For SiGe (wurtzite), the share of Ge replaced by C is sought that brings the lattice parameter b to 5.747 Å, within 0.070 Å, using PET-MAD-S 1.6 calculations in UPET. Only the settings 0, 25, 50, 75 and 100 % can be computed.

The search starts at 0 %, which gives 6.766 Å. Starting from an end of the range gave a value that was too high. All remaining settings lie on one side, and 50 % is next. The result is 6.156 Å. A straight line through the last two runs reaches the target at about 84 %. The nearest available setting, 75 %, gives 5.754 Å. The value falls within the tolerance, and no further runs are needed.